**Which of the crystals with the cubic perovskite structure that contain oxygen has the band gap I want?**

I had 10 crystals with the cubic perovskite structure that contain oxygen and wanted one with a band gap of 2.98 eV, give or take 0.09 eV. Using G0W0@PBE in ABINIT 10.8.3, I calculated the band gap for one candidate after another. The atomic positions and cells had been relaxed with r2SCAN before I ran these calculations. The mean atomic mass is already known for all candidates, as listed here:

\begin{tabular}{lr}
\hline
candidate & mean atomic mass (u) \\
\hline
BaTiO3 & 46.6 \\
SnPbO3 & 74.8 \\
CaTiO3 & 27.2 \\
CaZrO3 & 35.9 \\
SrTiO3 & 36.7 \\
KTaO3 & 53.6 \\
SrSnO3 & 50.9 \\
CaHfO3 & 53.3 \\
PbTiO3 & 60.6 \\
BaSnO3 & 60.8 \\
\hline
\end{tabular}

Earlier results for crystals with the cubic perovskite structure that contain oxygen show that those with a higher mean atomic mass mostly have a smaller band gap, and I used this to guide my choice. First up is SnPbO3, with a band gap of 2.68 eV. That is too low, so next comes a crystal with a lower mean atomic mass: BaSnO3, with 60.8 u. It gives 2.04 eV. The rule of thumb failed for BaSnO3, whose result moved away from the target. So the mean atomic mass is only part of the picture, and I continued. Falling short of the target, I turned to a crystal with a lower mean atomic mass, BaTiO3 at 46.6 u. It gives 3.00 eV. That meets the target of 2.98 eV, so this crystal is the one.